# Which biaxial strain in the (001) plane brings SiGe (zinc blende) to the target minimum direct gap?

We want the biaxial strain in the (001) plane that brings the minimum direct gap of SiGe (zinc blende) to 1.37 eV, allowing 0.02 eV either way. Calculations with PBE in GPAW 26.7.0 settle this. We can only run the calculation at -0.75, 0, +0.75 and +1.5 %.

To begin with, we calculate at 0 % and get 1.31 eV.

This is below the target, and one point is not enough to show which way to move. A second run at −0.75 % gives 1.37 eV.

That is inside the tolerance for a target of 1.37 eV, so we stop after two runs.